**Finding the pressure that gives Ta2InBiSe8 (P2) the right density**

To settle which pressure yields a density of 7.601 g/cm³ for Ta2InBiSe8 (P2), within 0.020 g/cm³, a series of PBE+D3(BJ) calculations was run in VASP 6.6.1. Runs are available at 0, 0.5, 1, 1.5 and 2 GPa and at no other settings.

The first run, at 1 GPa, gives 7.564 g/cm³.

So far the result is too low. Physics offers a guide here: pressure raises the density. Following that hint, the next run uses 1.5 GPa and yields 7.651 g/cm³. No available setting delivers the target of 7.601 g/cm³ within the tolerance. It lies between the results of the neighbouring settings 1 GPa and 1.5 GPa, of which 1 GPa is closer at 7.564 g/cm³. Drawing a straight line between those two results suggests the target would be met at around 1.21 GPa.